I looked for a band gap of 3.22 eV, within 0.07 eV, among 8 crystals of space group P4/nmm that contain oxygen. Each candidate was calculated in turn, using LDA in Quantum ESPRESSO. All crystal structures come from an earlier relaxation with PBE.

Here are the candidates with their known mean atomic masses:

```
candidate	mean atomic mass (u)
LaZnSbO	85.5
LaAgSO	73.7
NbPO5	29.1
LaCuSO	62.6
MgPbO2	65.9
LiLaSO	48.5
MgSnO2	43.8
Zn3SiO5	33.8
```

Earlier results for crystals of space group P4/nmm that contain oxygen show that those with a higher mean atomic mass mostly have a smaller band gap. I used that to pick the next candidate.

I started with Zn3SiO5, which gave 1.69 eV. The value was too low, so the next candidate needed a lower mean atomic mass. NbPO5 has 29.1 u. Its result was 3.20 eV. This one fits, so I stopped here.